To find which of 8 crystals of space group R3m that contain phosphorus has a transverse speed of sound of 2.50 km/s within 0.04 km/s, calculations with PET-OMat-S in UPET were carried out candidate by candidate.

Earlier calculations have provided the mean nearest-neighbour distance for each candidate. These values are given below.

| candidate | mean nearest-neighbour distance (Å) |
|---|---|
| InBPN | 1.8201 |
| In4SbAs2P | 2.6697 |
| Al3In2Sb4P | 2.6426 |
| BaHfPCl | 2.7684 |
| GaIn2B2P5 | 2.1804 |
| AlIn4As3P2 | 2.5727 |
| Ga7As5P2 | 2.4424 |
| In5Sb2As2P | 2.6895 |

Among crystals of space group R3m that contain phosphorus, a larger mean nearest-neighbour distance has been found in earlier results to go mostly with a lower transverse speed of sound, and the choice of candidates was guided accordingly.

A value of 2.91 km/s was obtained for the first candidate, Ga7As5P2. Too high a result led to the choice of a crystal with a larger mean nearest-neighbour distance, namely Al3In2Sb4P (2.6426 Å), which yielded 2.25 km/s. A straight line through the last two results places the target at a mean nearest-neighbour distance of about 2.5668 Å. Of the remaining candidates, AlIn4As3P2 comes nearest (2.5727 Å), and it gave 2.48 km/s. The search was accordingly concluded, this crystal being the one that was looked for.